Goal: among 17 crystals of two elements, find one with a density of 9.8 g/cm³ within 0.5 g/cm³. Each candidate is calculated in turn with MS2 using GPAW 26.7.0.

For guidance, the known mean atomic mass of each candidate appears in the following table.

```
candidate            mean atomic mass (u)
ZrO (rock salt)                        54
Mn3Ge (Cu3Au type)                     59
CsCl (P6_3/mmc)                        84
PbS (rock salt)                       120
W2Si (P-31m)                          132
MnPd (CsCl type)                       81
TaC (rock salt)                        96
VW (CsCl type)                        117
Pt3Sn (Cu3Au type)                    176
HfC (zinc blende)                      95
Ge5Sn (P3m1)                           80
Ca2C (antifluorite)                    31
CuRu2 (fluorite)                       89
InSn (CsCl type)                      117
K3Sb (Fm-3m)                           60
YZn (CsCl type)                        77
ZnO (rock salt)                        41
```

Earlier results for crystals of two elements show that those with a higher mean atomic mass mostly have a higher density. This guides the choice.

With W2Si as the starting point, the result is 12.5 g/cm³. Above target, so the search moves to a lower mean atomic mass: VW at 117 u gives 13.6 g/cm³. Against expectation, VW lands further from the target. Clearly mean atomic mass alone does not decide, and the search continues. Since the result exceeds the target, CsCl follows, with a lower mean atomic mass of 84 u, and yields 2.7 g/cm³. Drawing a straight line through the last two points suggests a mean atomic mass of roughly 105 u, so TaC (96 u) is next. It gives 14.6 g/cm³. Linear estimate: a mean atomic mass near 91 u. The closest remaining candidate is CuRu2 at 89 u, which yields 10.1 g/cm³. That matches the target of 9.8 g/cm³, so this is the crystal the search was looking for. Total: five runs.